Among 9 crystals of the Cu3Au type, one with a lattice parameter a of 3.50 Å, within 0.02 Å, is wanted. The calculations are done with LDA in GPAW, candidate by candidate. The table below lists the mean atomic mass of each candidate, which is already known.

```json
[
  {"candidate": "Ni3Si", "mean atomic mass (u)": 51.0},
  {"candidate": "Ni3Ru", "mean atomic mass (u)": 69.3},
  {"candidate": "YNi3", "mean atomic mass (u)": 66.2},
  {"candidate": "AlCo3", "mean atomic mass (u)": 50.9},
  {"candidate": "CuAu3", "mean atomic mass (u)": 163.6},
  {"candidate": "Au3Pt", "mean atomic mass (u)": 196.5},
  {"candidate": "YSn3", "mean atomic mass (u)": 111.3},
  {"candidate": "AuPt3", "mean atomic mass (u)": 195.6},
  {"candidate": "TaAg3", "mean atomic mass (u)": 126.1}
]
```

We can narrow the search with a trend seen in earlier results for crystals of the Cu3Au type: those with a higher mean atomic mass mostly also have a larger lattice parameter a.

The search starts with TaAg3, which gives 4.05 Å.

The value lies above the target. We therefore choose a crystal with a lower mean atomic mass, namely AlCo3 (50.9 u), which gives 3.47 Å.

From a linear estimate, a mean atomic mass of about 54.8 u should hit the target. Of the remaining crystals, Ni3Si is closest at 51.0 u, and its result is 3.43 Å.

Against the rule of thumb, Ni3Si took us further from the target. The mean atomic mass is clearly not the only factor, so the search continues. Since the result is below the target, we look for a higher mean atomic mass. Ni3Ru, at 69.3 u, gives 3.51 Å.

With a result this close to 3.50 Å, this crystal is the answer, found after four runs.